For TiSnC2 (R-3m), the biaxial strain in the (0001) plane giving a density of 6.94 g/cm³ (within 0.02 g/cm³) is determined by a series of PBEsol runs in VASP. No settings other than -3.6, -2.4, -1.2 and 0 % were considered in the runs.

At 0 %, the first run yields 6.83 g/cm³.

So far the value is too low. -1.2 % is tried next, since stretching a crystal usually lowers its density. It gives 6.94 g/cm³.

This is within the tolerance, and the search is ended.